### Search over pressure for the target band gap of NbAlO4 (P-4m2)

We looked for the pressure at which the band gap of NbAlO4 (P-4m2) comes to 2.368 eV, allowing a tolerance of 0.008 eV. Each run used PBE in SIESTA. Be aware that the structures were not relaxed with the same method. The relaxation was done earlier with PBEsol. Calculations are available only at the following settings: 0, 5, 10 and 20 GPa.

At 0 GPa, the starting point, the result is 2.211 eV.

The first run sat at one end of the available settings and its value came out too low. That leaves only the settings on one side, so the next run uses 10 GPa, which gives 2.296 eV.

From the last two runs, a linear estimate places the target at about 18.5 GPa. At 20 GPa, the closest available setting, the result is 2.366 eV.

The run at 20 GPa gives 2.366 eV, which lies within tolerance of the target, so the search stops after three runs.